Which of 13 crystals that contain gallium has a formation energy of -0.44 eV/atom, within 0.04 eV/atom? The formation energy is calculated for one candidate at a time with PET-MAD-S 1.6 in UPET. Earlier calculations give the volume per atom of each candidate:

```
candidate           volume per atom (Å³)
GaInS3 (P6_3/mmc)                  21.17
GaSb11 (Cm)                        30.15
AlGaBi2Sb4 (I-42m)                 35.70
AlGa5In2N8 (P3m1)                  12.26
AlGaS3 (C2/m)                      18.98
BaGaGeF (P4/nmm)                   22.26
GaBAsN (R3m)                       12.69
AlGa2InSb4 (P3m1)                  30.55
Nb3Ga2 (P4/mbm)                    16.75
GaInBAs3 (P3m1)                    21.42
Al3GaSb3As (R3m)                   27.68
ScGa2Au (Heusler)                  17.22
Ga2InP3 (R3)                       22.00
```

Among crystals that contain gallium, a larger volume per atom has mostly gone with a higher formation energy in earlier results, and the search uses this.

First comes Al3GaSb3As, whose formation energy is -0.31 eV/atom.

This is too high, so a crystal with a smaller volume per atom is next: Ga2InP3, with 22.00 Å³. It gives -0.44 eV/atom.

With a value this close to the target of -0.44 eV/atom, this crystal is the answer, found after two runs.